Determination of the strain along [010] under uniaxial stress that yields a prescribed volume per atom in Zn3TeSeS (Imm2)

The strain along [010] under uniaxial stress at which the volume per atom of Zn3TeSeS (Imm2) reaches 24.082 Å³, within 0.020 Å³, is sought here by calculations with Stillinger-Weber in LAMMPS. The settings considered here are restricted to -3, -1.5, 0, +1.5 and +3 %.

A first calculation at 0 % gives 23.842 Å³.

It is known that stretching a crystal usually gives it more volume. With the current value too low, the calculation was therefore repeated at +3 %, which yielded 24.090 Å³. With this value, the target of 24.082 Å³ is met within the tolerance, so the search was ended after two runs.